# Choice of pressure for a target density in PdIrGe (P6_3/mmc)

Problem: at which pressure does the density of PdIrGe (P6_3/mmc) reach 14.829 g/cm³, within 0.040 g/cm³? Calculations with PBEsol in VASP 6.6.1 answer this. The set of settings for which results can be obtained is limited to 0, 4, 8 and 16 GPa.

The first run, at 16 GPa, gives 15.212 g/cm³. With the value too high, the next setting is chosen on the side indicated by physics: pressure raises the density. This gives 8 GPa, with the result 14.803 g/cm³. With 14.803 g/cm³ at 8 GPa, the condition is fulfilled after two runs.